Which biaxial strain in its plane brings the mean nearest-neighbour distance of C (single layer) to 1.38 Å, give or take 0.01 Å? The answer comes from GFN1-xTB calculations in tblite. The data set covers -3, -1.5, 0, +1.5 and +3 % and no intermediate settings.

The search opens with a run at 0 %, which gives 1.42 Å. So far the result is too high, and stretching a crystal usually moves its atoms apart. This points to −1.5 % as the next setting. It gives 1.40 Å. Drawing a straight line through the last two results puts the target near −3.0 %. The closest setting on offer, −3 %, gives 1.38 Å. That result is close enough to 1.38 Å, and the search stops after three runs.

For reference, the runs described above appear in the following table in the sequence in which they were performed.

| strain (%) | mean nearest-neighbour distance (Å) |
|---|---|
| 0 | 1.42 |
| −1.5 | 1.40 |
| −3 | 1.38 |